The density of RuSnPb2O6 (I4/m) should reach 9.383 g/cm³ within 0.005 g/cm³. The strain along [001] under uniaxial stress is varied to find the point. Method: PBEsol, program: VASP. The available settings are -1.6, -0.8, 0, +0.8 and +1.6 %. No others can be run.

At 0 %, the first calculation gives 9.433 g/cm³. Current value: too high. Since stretching a crystal usually lowers its density, the search moves toward +0.8 %. The run at +0.8 % gives 9.407 g/cm³. The last two points on a straight line give about +1.54 % for the target. The run goes to +1.6 %, the nearest option, and gives 9.380 g/cm³. This is close enough. The search is complete after three runs.